## Finding the biaxial strain in the (10-10) plane that gives YCuTe2 (P3m1) a chosen volume per atom

At which biaxial strain in the (10-10) plane does the volume per atom of YCuTe2 (P3m1) reach 28.308 Å³, within 0.060 Å³? Calculations with PET-MAD-S 1.6+D3(BJ) in UPET answer this. Calculations are available only at -1.2, 0, +1.2 and +2.4 %.

The search starts at −1.2 %, which gives 27.158 Å³. The value so far is too low. Since stretching a crystal usually gives it more volume, the next setting is +1.2 %, which gives 27.927 Å³. Through the last two results, a straight line meets the target at about +2.4 %, so the next run is at +2.4 %. It gives 28.321 Å³. That lies close enough to the target of 28.308 Å³, and the search stops here.